We ask at which pressure the volume per atom of C11F7 (C2/m) reaches 10.7 Å³, within 0.1 Å³, and answer this with optPBE-vdW calculations in VASP 6.6.1. Calculations are available only at the following settings: 0, 2, 4 and 8 GPa.

At 0 GPa, the initial run returns 12.3 Å³. The current value is too high, and the physics offers a clear guide here: pressure lowers the volume per atom. Following this, the search turns to 2 GPa, where the value is 11.3 Å³.

From a linear estimate based on the last two runs, the target should lie near 3.2 GPa. A run at the nearest available setting, 4 GPa, gives 10.7 Å³. This meets the target of 10.7 Å³ within the tolerance, which concludes the search after three runs.